Question: at which biaxial strain in the (100) plane does the mean nearest-neighbour distance of NiPt (P4/mmm) reach 2.647 Å, within 0.004 Å? Calculations with r2SCAN in the unnamed code are used to answer it. Only the settings -1.2, 0, +1.2 and +2.4 % are accessible to the calculations.

Run 1 is made at 0 %. Result: 2.621 Å. The current value is too low. Since stretching a crystal usually moves its atoms apart, the next run moves to +2.4 %, which gives 2.655 Å. The results at 0 % and +2.4 % bracket the target. The next run, at +1.2 %, gives 2.637 Å. No available setting meets the target. The neighbouring settings +1.2 % and +2.4 % give results on either side of 2.647 Å, both outside the tolerance. Closest is +2.4 %, with 2.655 Å. Linear interpolation between the two places the target at about +1.9 %.